## Searching among crystals that contain oxygen for a target mean nearest-neighbour distance

This section seeks, among 9 crystals that contain oxygen, one whose mean nearest-neighbour distance is 2.11 Å within 0.01 Å. Each candidate is calculated in turn with r2SCAN in VASP 6.6.1. The mean atomic mass is already known for every candidate and is listed below.

```
candidate   structure  mean atomic mass (u)
Ca2ZrPbO6       Fm-3m                  47.5
Ba3Nb2SnO9     P4/mmm                  57.4
SiGeSn2O8        Immm                  38.8
Rh2Bi2O7        Fd-3m                  66.9
MgCdO2            R3m                  42.2
V2Pb3O7        I4/mmm                  69.6
NiPdO2           R-3m                  49.3
LuYAl2O6          R32                  41.4
ScAl2InO6       P-3m1                  31.0
```

Within crystals that contain oxygen, earlier results show that the mean nearest-neighbour distance is mostly larger where the mean atomic mass is higher. This tendency guides the selection.

Starting with MgCdO2, the calculation gives 2.02 Å. To bring the value up, the next candidate is NiPdO2, whose mean atomic mass is higher at 49.3 u. The result is 1.94 Å. Against the rule of thumb, NiPdO2 lands further from the target, which shows that mean atomic mass alone does not decide the outcome. The search goes on. With the value too low, Rh2Bi2O7 follows, having a higher mean atomic mass of 66.9 u. It gives 2.06 Å. Next comes V2Pb3O7, chosen for its higher mean atomic mass of 69.6 u because the last result was too low, and it yields 2.11 Å. Here the tolerance is met, and this crystal is the one that was looked for.